Finding the biaxial strain in the (100) plane at which Cs2ZnCdO3 (Pc) attains a chosen minimum direct gap

I sought the biaxial strain in the (100) plane at which the minimum direct gap of Cs2ZnCdO3 (Pc) reaches 0.92 eV within 0.01 eV, using PBEsol calculations in Quantum ESPRESSO 7.5. Calculations can be carried out only at the following settings: 0, +1, +2 and +3 %.

My first run used 0 % and gave a value of 0.99 eV. Starting from an extreme setting gave a value that was too high. With every remaining setting on one side, +2 % was tried next, and the result was 0.85 eV. The last two runs, joined by a straight line, point to about +1.0 %. At +1 %, the closest available setting, I obtained 0.92 eV. The result agrees with the target within the tolerance, and the search was complete after three runs.